Target: a volume per atom of 12.84 Å³ for NiIrRu2 (P2/m), within 0.04 Å³. Setting varied: pressure. Method: PBEsol in VASP 6.6.1. The data set covers 0, 5, 10 and 20 GPa and no other settings.

First run: at 0 GPa, 12.92 Å³.

Because pressure lowers the volume per atom, a value that is too high calls for a move to 10 GPa. The run with 10 GPa gives 12.56 Å³.

The results at 0 GPa and 10 GPa bracket the target. We run at 5 GPa, which lies between them, and get 12.73 Å³.

No setting meets the target. 0 GPa and 5 GPa are neighbours, and the target of 12.84 Å³ lies between their results. Neither result is within the tolerance. The closest is 0 GPa, with 12.92 Å³. A straight line between the two results reaches 12.84 Å³ at about 2.1 GPa.

Each run described above appears in the table below, in order.

<table>
<tr><th>pressure (GPa)</th><th>volume per atom (Å³)</th></tr>
<tr><td>0</td><td>12.92</td></tr>
<tr><td>10</td><td>12.56</td></tr>
<tr><td>5</td><td>12.73</td></tr>
</table>